Which crystal has a density of 18.2 g/cm³, within 0.3 g/cm³? There are 11 crystals that contain titanium to choose from. We calculate the density for one at a time, with r2SCAN in the unnamed code. Each candidate comes with a known mean atomic mass, shown in the table.

<table>
<tr><th>candidate</th><th>structure</th><th>mean atomic mass (u)</th></tr>
<tr><td>TiTa3C4</td><td>P4/mmm</td><td>80</td></tr>
<tr><td>Ti2VMoN2</td><td>Imm2</td><td>45</td></tr>
<tr><td>La2TiInO6</td><td>R-3</td><td>54</td></tr>
<tr><td>Li5TiAs2N</td><td>P4/mmm</td><td>27</td></tr>
<tr><td>TiNbCN</td><td>P4mm</td><td>42</td></tr>
<tr><td>Ti2Pd3MoGe3</td><td>Amm2</td><td>81</td></tr>
<tr><td>Ca2TiSiO6</td><td>Fm-3m</td><td>25</td></tr>
<tr><td>HfTiO4</td><td>I4_1/a</td><td>48</td></tr>
<tr><td>HfTi2VN4</td><td>Pmm2</td><td>48</td></tr>
<tr><td>TiTaAlRh</td><td>P4mm</td><td>90</td></tr>
<tr><td>TiIr3</td><td>Cu3Au type</td><td>156</td></tr>
</table>

Earlier results for crystals that contain titanium show that those with a higher mean atomic mass mostly have a higher density. We use this to choose the next candidate.

Start with TiTa3C4. Its density is 12.2 g/cm³. Too low. We move to a higher mean atomic mass and choose TiIr3 (156 u). This gives 18.2 g/cm³. This is the crystal sought. We found it after two runs.